# Solution: tuning the density of SiGeN2O (Cm) through the biaxial strain in the (001) plane

Question: for which biaxial strain in the (001) plane is the density of SiGeN2O (Cm) equal to 3.740 g/cm³, within 0.006 g/cm³? I settle it with calculations at the MACE-MPA-0 level in MACE 0.3.16. The settings available to me are -1.5, -1, -0.5 and 0 %, and nothing in between.

Starting at 0 %, I get 3.660 g/cm³.

So far the value is too low. From physics, stretching a crystal usually lowers its density. I therefore continue with -1 %, and the result is 3.721 g/cm³.

A linear estimate from the last two runs puts the target at about -1.31 %. I use the nearest setting, -1.5 %, and obtain 3.752 g/cm³.

No setting meets the tolerance. -1.5 % and -1 % are neighbours and bracket the target of 3.740 g/cm³, yet both miss it. I take -1.5 % as the closest, with 3.752 g/cm³, and note that linear interpolation puts the target at about -1.31 %.